# Exercise: setting the volume per atom of CdZnS2 (P-4m2) by changing the biaxial strain in the (001) plane

The goal is to find the biaxial strain in the (001) plane that brings the volume per atom of CdZnS2 (P-4m2) to 22.419 Å³, with a tolerance of 0.020 Å³. Each run is an r2SCAN calculation in VASP. The settings you can choose from are -0.5, 0, +0.5 and +1 %, and nothing in between can be run.

The calculation at +1 % comes out at 22.520 Å³. The current value is too high. We know that stretching a crystal usually gives it more volume. That points to 0 % as the next setting, and it gives 22.375 Å³.

A linear estimate based on the last two runs points to about +0.30 %. We take the nearest available setting, +0.5 %, which gives 22.451 Å³. No setting reaches the target. The neighbouring settings 0 % and +0.5 % give results on either side of 22.419 Å³, but neither is within the tolerance. The closest is +0.5 %, with 22.451 Å³. A straight line between the two results reaches 22.419 Å³ at about +0.29 %.